The share of Pt replaced by Pd at which the density of FeCoNiPt (Pm) reaches 11.89 g/cm³, within 0.10 g/cm³, was sought by calculations at the PBEsol level with VASP. Only the settings 0, 33.3, 66.7 and 100 % can be used for the runs.

A first calculation was made at 0 %, yielding 12.84 g/cm³.

A value above the target was obtained in the first run, which used a setting at one end of the range. The search is therefore continued on the one remaining side, with 33.3 %. The result is 11.85 g/cm³.

The target of 11.89 g/cm³ is thus met within the tolerance, and the search is ended after two runs.